The candidates are 11 crystals that contain lead. The goal is a band gap of 1.6 eV, within 0.2 eV. Each candidate is calculated separately with HSEsol in the unnamed code. The calculations start from structures that had already been relaxed with r2SCAN. The following table lists the mean atomic mass of the candidates, which is already known.

| candidate | structure | mean atomic mass (u) |
|---|---|---|
| ZrTi2Pb3O9 | Cmmm | 63.50 |
| BaSrTiPbO6 | Pmm2 | 57.60 |
| Ba2TiPbO6 | Amm2 | 62.57 |
| ZnPbTe2 | I4/mcm | 131.94 |
| Cd2SnPbS4 | Cmmm | 84.87 |
| BaZr2PbO6 | I-42m | 62.30 |
| Zr3SnPb2O9 | P-3m1 | 63.38 |
| Hg2SnPbS4 | Cmmm | 106.92 |
| SrZr2PbO6 | I-42m | 57.33 |
| CaZr2PbO6 | I-42m | 52.57 |
| Ba2ZrPbO6 | P4/mmm | 66.91 |

For crystals that contain lead, earlier results show a trend. Where the mean atomic mass is higher, the band gap is mostly smaller. The choice of candidates follows this trend.

BaZr2PbO6 is calculated first. It gives 4.4 eV.

The result lies above the target. The search moves to a higher mean atomic mass. The next candidate is Hg2SnPbS4, with 106.92 u. It yields 0.0 eV.

Fitting a straight line to the last two results gives a mean atomic mass of about 90.69 u. Of the candidates left, Cd2SnPbS4 is closest, with 84.87 u. It yields 0.0 eV.

The target is higher than this result. The next choice is Ba2TiPbO6, whose mean atomic mass is lower, at 62.57 u. It gives 1.6 eV.

This crystal is the one that was looked for. The search ends here.